Objective: identify which of 14 films that contain nitrogen has a band gap of 1.118 eV, within 0.100 eV. The band gap is calculated with r2SCAN in VASP 6.6.1, one candidate at a time. Known mean nearest-neighbour distances of the candidates, from earlier calculations, are as follows.

| candidate | crystal structure | film | mean nearest-neighbour distance (Å) |
|---|---|---|---|
| ZrTiCN(110) | P4/mmm | 6.7 Å | 2.157 |
| Hf2SeN2(10-11) | P-3m1 | 5.6 Å | 2.150 |
| GaInAsN(11-20) | R3m | 7.2 Å | 2.145 |
| NaTaN2(11-20) | R-3m | 9.3 Å | 2.082 |
| Na3PN2O6(010) | Imm2 | 10.5 Å | 1.602 |
| ScAlN2(11-20) | R3m | 6.6 Å | 1.894 |
| GaN(110) | rock salt | 4.5 Å | 2.066 |
| AlGa2N3(100) | Cmc2_1 | 9.5 Å | 1.877 |
| Sc2AlN3(001) | I4/mmm | 6.5 Å | 2.047 |
| Sc2AlIn3N6(010) | C2/m | 4.8 Å | 2.123 |
| HfNbNO3(100) | P2_1 | 14.9 Å | 1.987 |
| Ga2PN(11-20) | R3m | 7.0 Å | 2.010 |
| TaNO(100) | P2_1/c | 14.7 Å | 1.996 |
| Ti2VMoN2(100) | Imm2 | 4.0 Å | 1.977 |

Within films that contain nitrogen, earlier results link a larger mean nearest-neighbour distance to a smaller band gap in most cases. The selection relies on this. Starting with GaInAsN(11-20), the calculated band gap is 0.348 eV. The last value is too low. Moving to a smaller mean nearest-neighbour distance, the next candidate is GaN(110), with 2.066 Å. It gives 0.000 eV. The value for GaN(110) is further from the target than before, which the rule of thumb does not predict. Other factors besides the mean nearest-neighbour distance apply, and the search proceeds. Since the value falls short of the target, ScAlN2(11-20) is chosen next for its smaller mean nearest-neighbour distance of 1.894 Å. Result: 2.367 eV. A straight line through the last two results places the target at a mean nearest-neighbour distance of about 1.985 Å. Of the remaining candidates, HfNbNO3(100) is nearest, at 1.987 Å, and gives 2.923 eV. The result for HfNbNO3(100) moved away from the target, contrary to the rule of thumb. The mean nearest-neighbour distance is therefore not the only factor. The search continues. Since the value exceeds the target, Sc2AlN3(001) is chosen next for its larger mean nearest-neighbour distance of 2.047 Å. Result: 1.172 eV. This is the crystal sought, and the search ends.